The aim was to identify which of 14 crystals of space group R3m that contain nitrogen had an elastic constant C33 of 373 GPa within 20 GPa. Candidates were calculated one after the other with PET-OMAD-S in UPET 0.3.1.

The following table lists the candidates together with their formation energy, taken from earlier calculations.

| candidate | formation energy (eV/atom) |
|---|---|
| Al5As2P2N | −0.4663 |
| Ga2In3N5 | −0.1797 |
| CuRh2N2Cl2 | 0.0974 |
| CdSnAsN | 0.3223 |
| TiMoN2 | −0.9122 |
| Hf3VC2N2 | −1.3148 |
| TaNb2V2N5 | −1.1634 |
| YSc2In2N5 | −1.1165 |
| Si4GePbN8 | −0.4324 |
| HfSi4GeN8 | −0.9362 |
| In8As4PN3 | 0.0568 |
| B2PN | −0.3795 |
| MgSnN2 | −0.3391 |
| Nb3VC2N2 | −0.8700 |

The selection relied on a trend observed earlier for crystals of space group R3m that contain nitrogen: where the formation energy was higher, the elastic constant C33 was mostly lower. For TiMoN2, calculated first, the elastic constant C33 came out as 495 GPa. The value lay above the target, and the search moved to a higher formation energy. The candidate Al5As2P2N, with a formation energy of −0.4663 eV/atom, gave 175 GPa. A linear estimate from the last two results indicated a formation energy of about −0.7422 eV/atom. The nearest remaining candidate, Nb3VC2N2 (−0.8700 eV/atom), yielded 411 GPa. The search terminated after three runs without identifying the wanted crystal. Its formation energy was constrained by the results and the guiding rule to lie between −0.8700 eV/atom and −0.4663 eV/atom, yet the untried candidates all lay outside this range. The result closest to it was 411 GPa, obtained for Nb3VC2N2.